## Search over the biaxial strain in the (001) plane for a target minimum direct gap in Zr3HfO8 (P-4m2)

We determine the biaxial strain in the (001) plane at which the minimum direct gap of Zr3HfO8 (P-4m2) reaches 3.855 eV within 0.020 eV, using PBEsol calculations in VASP. Calculations are available only at the following settings: 0, +0.75, +1.5 and +2.25 %.

The first run, at 0 %, gives 4.092 eV. With the first result, obtained at the end of the range, exceeding the target, the remaining candidates all lie on one side. +0.75 % follows and yields 4.021 eV. From a straight line through the last two runs, the target lies at about +2.50 %. The run at +2.25 %, the closest available setting, gives 3.693 eV. A linear fit to the two most recent results places the target near +1.51 %. At +1.5 %, the nearest setting available, the result is 3.855 eV. The target of 3.855 eV is thus reached within tolerance after four runs.